Among 14 crystals of space group P6_3/mmc, one with a formation energy of -1.0116 eV/atom, within 0.0900 eV/atom, is sought. Candidates are calculated one at a time with LDA in GPAW 26.7.0. For each candidate, the volume per atom from earlier calculations is as follows.

| candidate | volume per atom (Å³) |
|---|---|
| TaSi | 19.92 |
| NaAuSe | 21.52 |
| NiO2 | 10.35 |
| BaLiAs | 25.70 |
| NbS2 | 17.51 |
| LuGaO3 | 11.75 |
| Na3P | 21.85 |
| TiMoN2 | 9.42 |
| YTaN2 | 11.52 |
| GaS | 20.82 |
| TiClF | 18.25 |
| CsBa2 | 67.46 |
| AlInSe3 | 23.38 |
| GaInSe3 | 23.98 |

For crystals of space group P6_3/mmc, earlier results link a larger volume per atom mostly to a higher formation energy. The search uses this to choose candidates.

For LuGaO3, the first candidate, the formation energy is -3.0190 eV/atom. Too low, hence a larger volume per atom. BaLiAs, at 25.70 Å³, gives -1.0195 eV/atom. The value falls inside the tolerance, so the search stops with this crystal.